Using UPET with PET-OMat-S, candidates among 11 crystals of space group Cmmm that contain copper are calculated one by one until one has a bulk modulus of 65 GPa, within 4 GPa. Listed here: volume per atom for every candidate, taken from earlier calculations.

| candidate | volume per atom (Å³) |
|---|---|
| NiCu2Pt | 12.67 |
| Ti2Al6CuPt3 | 14.91 |
| Co3Cu | 11.09 |
| LaCu2Pt3 | 17.68 |
| AlNiCu2 | 12.13 |
| LaNiCu4 | 15.44 |
| CuAg2Rh | 15.38 |
| Al3CuRu2 | 13.40 |
| Al6CuPt3Rh2 | 14.11 |
| GdGa2Cu | 19.08 |
| Y2MgNiCu | 20.98 |

Guide for the choice: in earlier results for crystals of space group Cmmm that contain copper, a larger volume per atom mostly comes with a lower bulk modulus.

Run 1 is AlNiCu2. Result: 142 GPa.

Since the value is too high, a crystal with a larger volume per atom is chosen next. This is LaCu2Pt3, with 17.68 Å³, and it gives 141 GPa.

The result is above target. Next comes Y2MgNiCu, whose volume per atom is larger at 20.98 Å³, and it gives 63 GPa.

This crystal fits the target, and the search ends after three runs.